A worked example: setting the density of Ga6Sb5As (Cm) through the biaxial strain in the (001) plane

The task is to find the biaxial strain in the (001) plane at which Ga6Sb5As (Cm) has a density of 5.520 g/cm³, allowing a deviation of 0.008 g/cm³. To do so, we perform calculations with PET-MAD-S 1.6 in UPET. The calculations can be carried out only at the following settings: -1, -0.5, 0, +0.5 and +1 %.

Our starting point is 0 %, which gives 5.478 g/cm³. The current value is too low. From physics we expect the following: stretching a crystal usually lowers its density. Following this, we continue with -0.5 % and obtain 5.519 g/cm³. With this result the target is met within the tolerance. In total the search required two runs.